We want the pressure at which AlB3As2N6 (P3m1) has a lattice parameter c of 18.9570 Å, within 0.1000 Å. To find it, runs are made with GFN1-xTB in tblite 0.8.0. The choice of settings is limited to 0, 2, 4, 6 and 8 GPa, and no further values can be calculated.

The search starts at 6 GPa. The result there is 19.2473 Å. The value so far is too high. Since pressure usually shortens the lattice parameters, the next setting to try is 8 GPa, which gives 18.9187 Å. This is within the tolerance of the target, and the search is complete.